How to screen crystals of three elements for a target formation energy

Here we look for a crystal with a formation energy of -1.4315 eV/atom, within 0.1000 eV/atom, among 10 crystals of three elements. One candidate at a time is calculated with PBEsol using the unnamed plane-wave code. The table below collects the volume per atom for all candidates, known from earlier calculations.

```
candidate  structure  volume per atom (Å³)
Lu3YO6            R3                  13.6
Zn6SeS5        P-62m                  16.4
AlInS3           R32                  19.5
MgZrF6           R-3                  15.9
Al4RuOs       P2_1/c                  13.9
BiSbO4         P-4m2                  12.7
GaIn3As4        P3m1                  26.8
MnCrSe2        P-3m1                  16.8
Mo2Pb3O7      I4/mmm                  13.6
CrSbO3          P4mm                  11.6
```

For crystals of three elements, earlier results show a common pattern: when the volume per atom is larger, the formation energy is mostly higher as well. Let's use that to pick candidates.

Starting with GaIn3As4, the calculation yields -0.1918 eV/atom.

The value lies above the target. A crystal with a smaller volume per atom is therefore next: AlInS3, whose volume per atom is 19.5 Å³. It gives -0.8264 eV/atom.

Using a straight line through the two latest results, the estimate is a volume per atom of about 12.5 Å³. Of the candidates left, BiSbO4 (12.7 Å³) is closest, and its result is -1.1107 eV/atom.

Because the result is too high, we choose CrSbO3, whose volume per atom of 11.6 Å³ is smaller. Its result is -1.4615 eV/atom.

This crystal matches the target, which ends the search after four runs.